From a set of 9 crystals of space group Pm that contain selenium, a crystal with a band gap of 1.81 eV, within 0.07 eV, is to be found. For this, PBE0@PBE calculations in GPAW 26.7.0 are carried out on one candidate after another. Prior to these calculations, the structures had been relaxed with PBEsol. For all candidates, the mean atomic mass is available beforehand, as listed below.

```
candidate    mean atomic mass (u)
Pb2TeSeO6                   71.70
Sr2SeSO6                    38.23
Zn4Se3S                     66.31
Al2GaInSe6                  71.23
Na2Sb2Te3Se                 93.91
MgZn3Se4                    67.04
La8Se3S3N4                  83.36
TaPSe2O2                    66.98
MgZn8CdSe10                 72.47
```

The choice of the next candidate is guided by earlier results for crystals of space group Pm that contain selenium, in which a higher mean atomic mass is mostly accompanied by a smaller band gap.

1. The first calculation concerns La8Se3S3N4. Its band gap comes out at 2.58 eV.
2. The result lies above the target. Moving to a higher mean atomic mass, the next candidate is Na2Sb2Te3Se (93.91 u), which gives 1.77 eV.

The crystal thus meets the target of 1.81 eV, and the search concludes.